**The density of crystals of space group Pm-3m that contain bromine and a search for a chosen value**

Among 11 crystals of space group Pm-3m that contain bromine, I searched for the one whose density is 3.650 g/cm³, with a tolerance of 0.100 g/cm³. I calculated the density for each candidate in turn using r2SCAN in VASP 6.6.1. The table below lists the mean atomic mass of each candidate, which was already known.

| candidate | mean atomic mass (u) |
|---|---|
| K3LiBr4 | 55.48 |
| Li4I3Br | 61.05 |
| K3BrO | 42.64 |
| KLi3Br4 | 47.44 |
| Cu3AgBr4 | 77.27 |
| Ag4Br3Cl | 88.33 |
| Li3BrO | 23.34 |
| Na4Br3Cl | 45.89 |
| CuAg3Br4 | 88.35 |
| Li4IBr3 | 49.30 |
| Cu4Br3Cl | 66.17 |

My choice was guided by a trend in earlier results for crystals of space group Pm-3m that contain bromine: those with a higher mean atomic mass mostly also have a higher density.

1. The first candidate I calculated was Cu3AgBr4, and its density came out as 6.214 g/cm³.
2. Since the result was above the target, I moved to a lower mean atomic mass and tried Na4Br3Cl (45.89 u), which gave 3.028 g/cm³.
3. I drew a straight line through my last two results, which reaches the target at a mean atomic mass of roughly 52.02 u. I therefore chose Li4IBr3, whose mean atomic mass is 49.30 u, and got 3.688 g/cm³.

That meets the target of 3.650 g/cm³ within the tolerance, so this is the crystal I wanted, found after three runs.